Calculations with MACE-MPA-0 in MACE were used to find which of 11 crystals of space group P-3m1 has a maximum zone-centre phonon frequency without LO shift of 651 cm⁻¹, within 10 cm⁻¹. We calculated one candidate at a time. Previous calculations give the mean nearest-neighbour distance of all candidates. They are summarised in the table that follows.

| candidate | mean nearest-neighbour distance (Å) |
|---|---|
| LuYO3 | 2.253 |
| CdCu2SiO4 | 1.904 |
| Sr3SO2 | 2.711 |
| Al2Ni | 2.463 |
| La2O3 | 2.441 |
| SrCaO2 | 2.509 |
| NbAlN2 | 2.101 |
| TiNbC2 | 2.236 |
| Nb2RuN3 | 2.181 |
| TaMnP2 | 2.373 |
| Cu5Pt | 2.566 |

Earlier results for crystals of space group P-3m1 show that those with a larger mean nearest-neighbour distance mostly have a lower maximum zone-centre phonon frequency without LO shift. This trend guides the choice of candidates. For the first candidate, La2O3, the maximum zone-centre phonon frequency without LO shift came out as 408 cm⁻¹. Since the value was below the target, we chose a crystal with a smaller mean nearest-neighbour distance. The choice was NbAlN2, at 2.101 Å, which gave 652 cm⁻¹. It is therefore the crystal that was looked for. The search required two runs.